### Crystals of space group P6_3/mmc: search by volume per atom

Target: a volume per atom of 27.5 Å³ ± 0.4 Å³, among 10 crystals of space group P6_3/mmc. Each volume per atom is calculated individually with PBE in VASP. The candidates and their known mean atomic masses are listed here.

| candidate | mean atomic mass (u) |
|---|---|
| TbNiCu8Au2 | 93 |
| Zr9V4Ni | 77 |
| PbSbO2 | 90 |
| Ho2V3Au | 113 |
| InNiAg | 94 |
| TbMn9In2 | 74 |
| Na2NiSn3 | 77 |
| Er3Cr7BC | 74 |
| GdHgPb | 188 |
| TmMn9Ag2 | 73 |

Among crystals of space group P6_3/mmc, a higher mean atomic mass has mostly gone with a larger volume per atom in earlier results. The search uses this to pick candidates.

We start with TbNiCu8Au2. Its volume per atom comes out as 14.2 Å³.

Too low. The next candidate, GdHgPb, has a higher mean atomic mass of 188 u and gives 27.5 Å³.

This is the crystal the search was looking for.